The aim is to find the thickness of a film with (010) faces for which MgZn2O3 (Imm2) has an electron affinity of 4.607 eV, with a tolerance of 0.030 eV. Each run is a calculation with PBEsol in Quantum ESPRESSO 7.5. Keep in mind that runs exist for 4.8, 9.7, 14.5 and 19.4 Å only.

At 19.4 Å, the first run gives 4.700 eV.

The first run was made at an extreme setting, and the result was above the target. Only one side of the range is left to try. With 9.7 Å the value is 4.445 eV.

The target lies between the results at 9.7 Å and 19.4 Å, so the next run is at 14.5 Å, between the two. It gives 4.609 eV.

This is within the tolerance, so the search stops here.